Using PBE in VASP 6.6.1, we looked for the biaxial strain in the (0001) plane at which the volume per atom of CdPbSeS (R3m) equals 25.15 Å³ to within 0.03 Å³. Runs are only possible at the following settings: -0.8, 0, +0.8 and +1.6 %.

A first run at +0.8 % comes out at 25.34 Å³. Our current value is too high. Physics points the way here: stretching a crystal usually gives it more volume. Following that, we moved to −0.8 % and obtained 24.95 Å³. A linear estimate based on the last two runs suggests about +0.02 %, so the next run is at 0 %, which comes out at 25.15 Å³. With that, the result sits within the tolerance of the target, and the search closes after three runs.